A target electron affinity sought within single layers

From a set of 10 single layers, a crystal with an electron affinity of 3.489 eV (tolerance 0.050 eV) is sought. The calculations are carried out with optB86b-vdW in VASP 6.6.1, for one candidate at a time. The crystal structures had been relaxed with rev-vdW-DF2 before these calculations were performed.

The following table lists the band gap of the candidates, taken from previous calculations.

| candidate | band gap (eV) |
|---|---|
| GeS | 1.60 |
| ZrSe2 | 0.44 |
| Ge2SeS | 1.39 |
| PtSeS | 1.45 |
| GeSe | 1.13 |
| MoTe2 | 1.11 |
| MoTeSe | 1.16 |
| GeSnSb4Te8 | 0.55 |
| BN | 4.21 |
| WTeSe | 1.18 |

In earlier results for single layers, those with a larger band gap have, for the most part, a smaller electron affinity. The selection of candidates takes this into account.

MoTeSe is taken as the starting candidate, and its electron affinity is found to be 4.032 eV. That is too high, so the next candidate has a larger band gap: GeS, at 1.60 eV. It gives 3.469 eV. The result is within the tolerance, and the search ends with this crystal.